I am searching for the strain along [001] under uniaxial stress that brings the uniaxial stress of MgZn3Cd4O8 (Pm) to -0.9 GPa, within 0.2 GPa. Each run is an r2SCAN calculation in VASP 6.6.1. My runs have to be done at one of -2.4, -1.2, +1.2 and +2.4 %.

At +2.4 % the result is 2.1 GPa.

The current value is too high, and more stretching needs more tensile stress. That points me to -1.2 %, which came out at -0.9 GPa. That matches -0.9 GPa within tolerance. Done.